Among crystals that contain zirconium, a crystal with a given formation energy

Among 12 crystals that contain zirconium, the aim is to find one with a formation energy of −0.80 eV/atom, within 0.10 eV/atom, by calculating the formation energy with PBEsol in VASP 6.6.1 for one candidate after another.

The table below summarises the volume per atom of the candidates, known from earlier calculations.

```
candidate       structure  volume per atom (Å³)
ZrTi3O8                P1                 10.16
ZrNF         half-Heusler                 11.40
ZrTa2Nb2N5         I4/mmm                 10.78
ZrAl2PbO6          P4/mmm                 10.14
ZrTi2Pb3O9             Cm                 13.12
Zr3Al3Cu2Pd         P-62m                 16.60
ScZrIr4             F-43m                 16.46
ZrCrSb2             P-3m1                 21.93
ZrNiGe             P6_3mc                 15.53
ZrHf2NbO8           I-42m                 10.80
ZrZn2Ga            P4/mmm                 16.06
ZrSiGe2O8            C2/m                  9.76
```

For crystals that contain zirconium, earlier results indicate that the formation energy is mostly higher where the volume per atom is larger. The search uses this as a guide.

1. To begin with, ZrTi3O8 is calculated and yields −3.23 eV/atom.
2. With the result below the target, Zr3Al3Cu2Pd is chosen for its larger volume per atom of 16.60 Å³. It gives −0.58 eV/atom.
3. Linear estimation from the last two results suggests a volume per atom of about 16.07 Å³. Nearest among those left is ZrZn2Ga, with 16.06 Å³, which gives −0.46 eV/atom.
4. For ZrZn2Ga, the result moved away from the target, against the rule of thumb, so the volume per atom is evidently not all that counts. The search goes on. Since the result is too high, the next candidate has a smaller volume per atom. This is ZrNiGe, at 15.53 Å³, and it gives −0.85 eV/atom.

The crystal thus meets the target within the tolerance, and the search ended.